The question: which of 13 films with (10-10) faces has an electron affinity of 1.87 eV, within 0.10 eV? We calculate the electron affinity with PBEsol in Quantum ESPRESSO 7.5, one candidate at a time.

We start from known values. Earlier calculations give the following band gaps:

```
candidate,crystal structure,film,band gap (eV)
CdTe(10-10),wurtzite,15.8 Å,1.100
Al4SbAs3(10-10),–,"14 Å, Sb at the surface",0.646
Li2HCl(10-10),R-3m,6.7 Å,2.959
ScAl2Ga3N6(10-10),P31m,4.8 Å,1.743
AlIn3N4(10-10),–,"12 Å, Al at the surface",0.472
Sc2Al3GaN6(10-10),–,"9 Å, Sc at the surface",2.115
GaInS3(10-10),R32,5.5 Å,1.940
ZrSiC2(10-10),P6_3mc,14.2 Å,0.241
BaCa2F6(10-10),P-3m1,3.5 Å,5.932
CsCdBr3(10-10),P6_3/mmc,19.8 Å,2.930
CdSe(10-10),–,"11 Å, Se at the surface",1.107
ZnSe(10-10),–,"14 Å, Se at the surface",1.596
ScAuO2(10-10),P6_3/mmc,11.2 Å,1.863
```

Earlier results for films with (10-10) faces show that those with a larger band gap mostly have a smaller electron affinity. We use this to guide the choice.

The first candidate is AlIn3N4(10-10), and its electron affinity comes out as 4.78 eV. Too high, so we move to a larger band gap and try BaCa2F6(10-10) (5.932 eV), which gives 1.96 eV. This crystal meets the target, and we stop after two runs.